Calculations with PBEsol in VASP were used to find the biaxial strain in its plane at which Hf2TiS6 (single layer) has a band gap of 0.605 eV, within 0.010 eV. The settings at which runs are possible are limited to -1.5, -0.75, 0, +0.75 and +1.5 %.

The search was started at 0 %, where 0.507 eV was obtained.

Too low a value was obtained, and one run does not show which way to go. A second run at +1.5 % gave 0.629 eV.

The results at 0 % and +1.5 % lie on either side of the target. A run at +0.75 %, in between, gave 0.575 eV.

The target of 0.605 eV could not be met within the tolerance. It falls between the results for +0.75 % and +1.5 %, two neighbouring settings, and of these +1.5 % is closer, with 0.629 eV. Interpolating linearly between the two results places the target at about +1.17 %.

The table below gives every run mentioned above, in the sequence in which it was carried out.

```
strain (%)	band gap (eV)
0	0.507
1.5	0.629
0.75	0.575
```